### Screening crystals that contain calcium for a target effective electron mass

Out of 11 crystals that contain calcium, I want one whose effective electron mass comes to 0.813 mₑ within 0.020 mₑ. The calculations use PBEsol in VASP, and I do them for one candidate at a time.

From earlier calculations I already have the band gap of every candidate. They are listed here.

| candidate | structure | band gap (eV) |
|---|---|---|
| SrCaHf2O6 | I-42m | 4.186 |
| CaAlAsO | P6_3mc | 2.019 |
| SrCaSn2O6 | Fm-3m | 1.481 |
| Ca6Sb2AsN | Fm-3m | 0.534 |
| CaCu2GeTe4 | I-42m | 0.538 |
| CaLiGaP2 | I-4m2 | 0.449 |
| Ca8Bi4SO | Cmmm | 0.785 |
| Ca3BPO3 | P6_3/mmc | 2.419 |
| BaCa3Sb2O | I4mm | 0.642 |
| SrCaTi2O6 | Amm2 | 2.043 |
| BaCaMg4Sb4 | P2/m | 0.683 |

Earlier results for crystals that contain calcium show that those with a larger band gap mostly have a larger effective electron mass. I used this to guide the choice.

1. First run: CaCu2GeTe4, giving 0.454 mₑ.
2. That is too low, so the next candidate should have a larger band gap. I chose Ca3BPO3, whose band gap is 2.419 eV. It gives 0.304 mₑ.
3. The rule of thumb fails for Ca3BPO3, whose result is further from the target. I note that band gap is not decisive and go on. Since the result is below the target, I picked a crystal with a larger band gap: SrCaHf2O6, at 4.186 eV. It gives 0.826 mₑ.

This is the crystal I was looking for, so the search ends here.